Target for WMoSe4 (P-6m2): minimum direct gap of 1.07 eV, tolerance 0.02 eV. The setting varied is biaxial strain in the (0001) plane. Calculations use LDA in FLEUR MaX-R8.1. Structures were relaxed beforehand with PBE+D3(BJ). Runs are possible only at 0, +1.5, +3 and +4.5 %.

At 0 % the result is 1.34 eV. Starting at an end of the range gave a value that was too high. That leaves settings on one side only. The next run uses +1.5 % and gives 1.19 eV. Drawing a line through the last two results gives about +2.7 %. At +3 % the result is 1.06 eV. At +3 % the result, 1.06 eV, meets the target of 1.07 eV.